## Finding a target work function among films that contain oxygen

This section describes a search among 10 films that contain oxygen for a work function of 6.14 eV, allowing 0.20 eV. Candidates are calculated one at a time with LDA in SIESTA. The table below lists the mean nearest-neighbour distance of each candidate, as known from earlier calculations.

| candidate | crystal structure | film | mean nearest-neighbour distance (Å) |
|---|---|---|---|
| IrO2(001) | rutile | 8.0 Å | 1.903 |
| SrZrO2(11-20) | R3m | 7.3 Å | 2.089 |
| Ru2SO3(100) | – | 9 Å, S at the surface | 1.963 |
| Ir2SeO3(100) | – | 9 Å, Se at the surface | 2.006 |
| BaHfO2(11-20) | R3m | 7.3 Å | 2.113 |
| NbO(110) | Pm-3m | 9.9 Å | 2.006 |
| TiWO4(001) | P-42_1m | 11.6 Å | 1.910 |
| Nb2Sn3O10(110) | – | 7 Å, Nb at the surface | 1.937 |
| TiO(10-10) | P-62m | 15.6 Å | 1.990 |
| WO2(100) | rutile | 9.9 Å | 1.923 |

Among films that contain oxygen, a larger mean nearest-neighbour distance mostly goes with a smaller work function, as earlier results show. This tells us which candidates to try first. Starting with Ir2SeO3(100), we obtain a work function of 5.34 eV. Since the value is too low, we choose Ru2SO3(100), which has a smaller mean nearest-neighbour distance of 1.963 Å. The calculation yields 5.60 eV. The result lies below the target, and we therefore turn to a crystal with a smaller mean nearest-neighbour distance: Nb2Sn3O10(110), whose mean nearest-neighbour distance is 1.937 Å. It gives 5.97 eV. With this value inside the tolerance, the search is complete after three runs, and this crystal is the one sought.